Calculations with r2SCAN+D3(BJ) in the unnamed plane-wave code, made for one candidate at a time, are used to identify which of 10 point defects in crystals that contain sulfur has a change in volume per atom of 1.108 %, within 0.200 %. The following table lists the distance to the site's neighbours of each candidate, known from earlier calculations.

\begin{tabular}{lrrr}
\hline
candidate & crystal structure & defect & mean distance to neighbours (Å) \\
\hline
HfSnSe2S2 & P3m1 & I-doped, cell of 24 atoms & 2.96 \\
HfS2 & CdI2 type & Rh-doped, cell of 27 atoms & 2.44 \\
Zr3Se4S2 & P-3m1 & P-doped, cell of 36 atoms & 2.56 \\
HfSeS & P-3m1 & I-doped, cell of 48 atoms & 2.93 \\
ZnGa2S4 & P-42m & Ag-doped, cell of 28 atoms & 2.46 \\
ZnS & P6\_3mc & Ge-doped, cell of 48 atoms & 2.43 \\
Ti3SeS5 & P3m1 & Br-doped, cell of 36 atoms & 2.65 \\
GeSeS & P-3m1 & 12.5\% In & 2.65 \\
SnS2 & CdI2 type & Be-doped, cell of 27 atoms & 2.40 \\
As2S3 & C2/m & C-doped, cell of 30 atoms & 2.41 \\
\hline
\end{tabular}

Among point defects in crystals that contain sulfur, a larger distance to the site's neighbours has mostly gone with a larger change in volume per atom in earlier results. The choice of candidate follows this.

For the first candidate, P-doped Zr3Se4S2, the change in volume per atom comes out as -0.909 %.

Too low a result leads to Br-doped Ti3SeS5, a candidate with a larger distance to the site's neighbours (2.65 Å). The calculation gives 1.117 %.

With this value inside the tolerance, the search is complete after two runs.